For Ge3N4 (P6_3/m), the density depends on the strain along [0001] under uniaxial stress. Using PBEsol in VASP 6.6.1, we search for the strain along [0001] under uniaxial stress that gives 5.31 g/cm³, within 0.01 g/cm³. Consider only -1.5, 0, +1.5 and +3 %, since runs at any other setting are not possible here.

The run at 0 % returns 5.26 g/cm³.

The value so far is too low. Since stretching a crystal usually lowers its density, the next setting is -1.5 %. It gives 5.31 g/cm³. This lies within the tolerance, and the search ends.